Using PBE in the unnamed plane-wave code, we looked for the biaxial strain in the (010) plane at which the density of MnFe4Ni11 (Cm) comes to 8.39 g/cm³, allowing a deviation of 0.01 g/cm³. Calculations are available only at -1.2, 0, +1.2 and +2.4 %, so the answer is limited to these settings.

The first run, at 0 %, gives 8.51 g/cm³. It is known that stretching a crystal usually lowers its density. As the value so far is too high, the search turned to +2.4 %, where the result was 8.37 g/cm³. With the target between the values at 0 % and +2.4 %, we tried +1.2 %, between the two, which yields 8.43 g/cm³. Between the neighbouring settings +1.2 % and +2.4 % the result crosses the target of 8.39 g/cm³, but neither lies within the tolerance, so no available setting fits. Of the two, +2.4 % comes closest with 8.37 g/cm³, and a linear estimate puts the target at about +2.0 %.